**Determination of the pressure that gives La2Al6AuPt (Cm) a specified lattice parameter a**

The search concerns La2Al6AuPt (Cm) and asks which pressure brings its lattice parameter a to 11.679 Å, within 0.007 Å. The answer is obtained from PBE calculations in SIESTA. Calculations are available only at 0, 1, 2 and 4 GPa.

A first calculation at 0 GPa yields 11.749 Å.
Because pressure usually shortens the lattice parameters, a value that is too high points to 1 GPa as the next setting. This run gives 11.714 Å.
A linear estimate from the last two runs places the target at about 2.0 GPa. The run is made at 2 GPa, the nearest available setting, and gives 11.679 Å.
This lies within the tolerance, and no further runs are required.